The task is to find, among 16 crystals of three elements, a crystal whose maximum atomic spin moment is 1.8 μB, with a tolerance of 0.1 μB. Each candidate is calculated in turn using PBE in SIESTA 5.4.2.

The following table shows the mean nearest-neighbour distance of the candidates, as found in earlier calculations.

```
candidate         structure  mean nearest-neighbour distance (Å)
Mn3CdTe4              P-3m1                               2.9301
Co3InN                Pm-3m                               2.0861
TiVO4                Pmc2_1                               1.8220
Mn2ZnAu              P4/mmm                               2.6989
CsMnF3     cubic perovskite                               2.3526
IrMoO4                 Cmmm                               1.9878
MnZnSe2                 R3m                               2.5195
MnCoO3                  R-3                               1.9307
CoPt2Rh                C2/m                               2.6972
Sr2CrO4              I4/mmm                               2.1061
Fe3Ni2Pt             P4/mmm                               2.5368
CaCrCl5                C2/c                               2.4022
Co2Cu2Ru             I4/mmm                               2.4937
CrBrCl               P4/nmm                               2.7996
TiTaO4               Cmc2_1                               1.9346
NiAuO2             P6_3/mmc                               2.0035
```

The choice is guided by earlier results for crystals of three elements, in which those with a larger mean nearest-neighbour distance mostly have a larger maximum atomic spin moment as well. Starting with CoPt2Rh, we obtain a maximum atomic spin moment of 2.1 μB. As the result lies above the target, the next choice is MnZnSe2, with a smaller mean nearest-neighbour distance of 2.5195 Å. It gives 4.7 μB. Here the rule of thumb fails, as MnZnSe2 is further from the target. Since mean nearest-neighbour distance is not all that counts, we proceed with the search. Since the value exceeds the target, the next candidate should have a smaller mean nearest-neighbour distance. This is TiVO4, at 1.8220 Å, which yields 1.0 μB. From the last two results, a straight line suggests a mean nearest-neighbour distance of about 1.9728 Å. The remaining candidate closest to this is IrMoO4 (1.9878 Å), giving 1.0 μB. Since the value falls short of the target, the next candidate should have a larger mean nearest-neighbour distance. This is Sr2CrO4, at 2.1061 Å, which yields 1.8 μB. This is the crystal that was sought, so the search stops after five runs.